Which of the crystals that contain cobalt reaches a given density of states near the Fermi level

Among 16 crystals that contain cobalt, we look for one with a density of states near the Fermi level of 0.93 states/eV per atom within 0.04 states/eV per atom, calculating the density of states near the Fermi level with PBE in Quantum ESPRESSO 7.5 for one candidate at a time.

Each candidate comes with a known mean atomic mass, collected in the table below.

```json
[
  {"candidate": "Zr2FeCo3 (R-3m)", "mean atomic mass (u)": 69.18},
  {"candidate": "CoRh (P4/mmm)", "mean atomic mass (u)": 80.92},
  {"candidate": "Fe4CoPt3 (I4/mmm)", "mean atomic mass (u)": 108.44},
  {"candidate": "Co2PtSi6 (I4/mmm)", "mean atomic mass (u)": 53.50},
  {"candidate": "Al2CoCu2 (R3m)", "mean atomic mass (u)": 48.00},
  {"candidate": "CoNi3Si4 (Pm)", "mean atomic mass (u)": 43.42},
  {"candidate": "Fe2CoPd (P-6m2)", "mean atomic mass (u)": 69.26},
  {"candidate": "Mn6CoIrN2 (Fm-3m)", "mean atomic mass (u)": 60.88},
  {"candidate": "Co2Pd (CdI2 type)", "mean atomic mass (u)": 74.76},
  {"candidate": "Mn6Co2CN (P4/mmm)", "mean atomic mass (u)": 47.35},
  {"candidate": "FeCoNi (P2/m)", "mean atomic mass (u)": 57.82},
  {"candidate": "CoNiSi4 (R-3m)", "mean atomic mass (u)": 38.33},
  {"candidate": "Cd2Co3Ni3C2 (Pmmm)", "mean atomic mass (u)": 60.17},
  {"candidate": "Co3Ru (P-6m2)", "mean atomic mass (u)": 69.47},
  {"candidate": "YCo2B2 (I4/mmm)", "mean atomic mass (u)": 45.68},
  {"candidate": "Al6Co (Immm)", "mean atomic mass (u)": 31.55}
]
```

Earlier results for crystals that contain cobalt show that those with a higher mean atomic mass mostly have a higher density of states near the Fermi level. This guides the choice of candidates.

We calculate Mn6CoIrN2 first and obtain 1.22 states/eV per atom. The result is too high. A lower mean atomic mass points to Mn6Co2CN, with 47.35 u, and the calculation gives 0.95 states/eV per atom. The value lies within the tolerance, so this is the crystal in question and no further candidates need checking.